Which of 11 crystals that contain barium has a band gap of 2.7 eV, within 0.1 eV? To answer this, the band gap is calculated for one candidate at a time with LDA in GPAW. All crystal structures were relaxed beforehand with r2SCAN.

The table below gives the known mean atomic mass of each candidate.

| candidate | structure | mean atomic mass (u) |
|---|---|---|
| BaSrZr2O6 | Amm2 | 50.3 |
| BaCu2O2 | I4_1/amd | 59.3 |
| Ba3Ca | Cu3Au type | 113.0 |
| BaZr2SnO6 | Pmm2 | 53.4 |
| BaZrAl2O6 | I-42m | 37.9 |
| Ba3HfSn2O9 | P-3m1 | 64.8 |
| Ba2YScSe5 | Cmc2_1 | 89.3 |
| Ba2InBiO6 | P4/mmm | 69.4 |
| BaMgC4 | Cmmm | 34.9 |
| Ba2CdS3 | Pnma | 80.5 |
| Ba3ZrSn2O9 | P-3m1 | 59.0 |

Among crystals that contain barium, a higher mean atomic mass has mostly gone with a smaller band gap in earlier results, and the choice of candidates is guided by this.

The first calculation, for BaZrAl2O6, yields 2.9 eV.

This is too high, so the next candidate has a higher mean atomic mass: BaSrZr2O6, with 50.3 u. It gives 3.1 eV.

The value for BaSrZr2O6 departs from the target, contrary to expectation from its mean atomic mass. Other factors play a part, and the search proceeds. Since the result exceeds the target, Ba3ZrSn2O9 is chosen next for its higher mean atomic mass of 59.0 u. Its value is 2.7 eV.

This is the crystal sought, as its value is close enough to 2.7 eV.